A search through crystals that contain hafnium for a wanted value of transverse speed of sound

Calculations with PET-OMat-S in UPET 0.3.1, one candidate at a time, are used to find which of 11 crystals that contain hafnium has a transverse speed of sound of 3.8 km/s, within 0.1 km/s.

Before the search, we gather the volume per atom of each candidate from earlier calculations into a table.

| candidate | structure | volume per atom (Å³) |
|---|---|---|
| HfTi2C3 | Immm | 11.04 |
| HfTi2CN2 | Imm2 | 10.62 |
| HfW2MoN4 | Pm | 10.65 |
| Zr3HfTiN5 | Imm2 | 11.59 |
| Hf5P2CN2 | Cm | 14.45 |
| HfAlC2 | P4/mmm | 11.46 |
| HfTi2WSi4 | Pm | 15.24 |
| HfTiW2Si4 | Pm | 15.14 |
| Hf2Pd | I4/mmm | 19.55 |
| ZrHf4N5 | Immm | 11.75 |
| HfSnS4 | Pc | 20.69 |

For crystals that contain hafnium, earlier results suggest that the transverse speed of sound tends to be lower when the volume per atom is larger. We let this guide the search. We start with HfTi2WSi4. The calculation gives 3.5 km/s. This is too low, so we turn to a crystal with a smaller volume per atom: Hf5P2CN2, with 14.45 Å³. It gives 3.0 km/s. The result for Hf5P2CN2 moved away from the target, against the rule of thumb. So the volume per atom is not all that counts, and we continue. We are below the target, so we move to HfTi2C3, with a smaller volume per atom of 11.04 Å³. Its result is 4.5 km/s. From a straight line through the last two results we estimate a volume per atom of 12.63 Å³. The nearest candidate left is ZrHf4N5, with 11.75 Å³, giving 3.3 km/s. A straight line through the last two results puts the target at a volume per atom of about 11.45 Å³. Of the remaining crystals, HfAlC2 comes nearest (11.46 Å³), and it gives 3.8 km/s. Since this crystal meets the target, the search is finished after five runs.